### Searching among crystals that contain tantalum for a wanted maximum zone-centre phonon frequency without LO shift

We want to find, among 11 crystals that contain tantalum, a crystal with a maximum zone-centre phonon frequency without LO shift of 622.3 cm⁻¹, allowing 20.0 cm⁻¹ either way. The maximum zone-centre phonon frequency without LO shift is calculated for one candidate after another with HSE06 in the unnamed code. The table below gives the mean atomic mass of each candidate, which we know beforehand.

\begin{tabular}{lrr}
\hline
candidate & structure & mean atomic mass (u) \\
\hline
Ba2ScTaO6 & Fm-3m & 59.7 \\
TaNb2Mo3 & P4/mmm & 109.1 \\
LuTaO4 & Cmc2\_1 & 70.0 \\
TaAl3 & I4/mmm & 65.5 \\
Ba2TaFeO6 & Fm-3m & 60.7 \\
TaC & rock salt & 96.5 \\
Y2TaAs3O & Immm & 85.6 \\
TaMoN & P4/nmm & 97.0 \\
Ta4NbMo & C2/m & 152.1 \\
Hf2TaC3 & I4/mmm & 95.7 \\
La2TaN3O & Immm & 73.8 \\
\hline
\end{tabular}

Earlier results for crystals that contain tantalum show that those with a higher mean atomic mass mostly have a lower maximum zone-centre phonon frequency without LO shift. We can use this to guide our choice. Our first calculation is for La2TaN3O, with a result of 658.5 cm⁻¹. We are above the target, so we go to Hf2TaC3, whose mean atomic mass of 95.7 u is higher. This gives 678.9 cm⁻¹. For Hf2TaC3 the value went the wrong way, which the rule of thumb did not predict. This shows the mean atomic mass is only part of the story, and the search continues. To bring the value down toward the target, we try TaMoN, with a higher mean atomic mass of 97.0 u. The result is 617.7 cm⁻¹. This is within the tolerance of the target, so this crystal is the one we were looking for.